We look for the crystal among 12 crystals of three elements whose elastic constant C13 is 160.1 GPa, within 5.0 GPa, and calculate the elastic constant C13 of one candidate at a time with SevenNet-0 in SevenNet. Previous calculations fix the volume per atom of every candidate. The table below gathers these results.

| candidate | structure | volume per atom (Å³) |
|---|---|---|
| MnFe2Pt | P3m1 | 12.850 |
| CdSnF4 | R-3m | 15.197 |
| Cu5Pb2O6 | P-31m | 13.929 |
| Ta3RuO8 | R-3 | 10.849 |
| Fe2Ni5Ir | I4/mmm | 11.518 |
| Zn3Te2Se | I-4m2 | 27.529 |
| Zn4SnO5 | R3m | 13.526 |
| ZnPtSi2 | P-3m1 | 16.992 |
| Mn5Ni4Pt | P4/mmm | 13.037 |
| TaSiC2 | P3m1 | 12.196 |
| NiRuSi4 | P4/mmm | 14.270 |
| Pb2SeS | R-3m | 28.571 |

Among crystals of three elements, a larger volume per atom mostly goes with a lower elastic constant C13, as earlier results show. The search uses this to pick candidates. We begin with NiRuSi4 and obtain 144.5 GPa. The result falls short of the target. We turn to a crystal with a smaller volume per atom, TaSiC2 with 12.196 Å³, and obtain 152.5 GPa. That is too low, so the next candidate has a smaller volume per atom: Fe2Ni5Ir, at 11.518 Å³. It gives 142.8 GPa. Contrary to the rule of thumb, Fe2Ni5Ir takes the result further from the target. The volume per atom evidently does not decide everything, and we continue. To raise the result, the next candidate is Ta3RuO8, whose volume per atom of 10.849 Å³ is smaller. It gives 164.5 GPa. This crystal fits the target of 160.1 GPa, and the search concludes after four runs in total.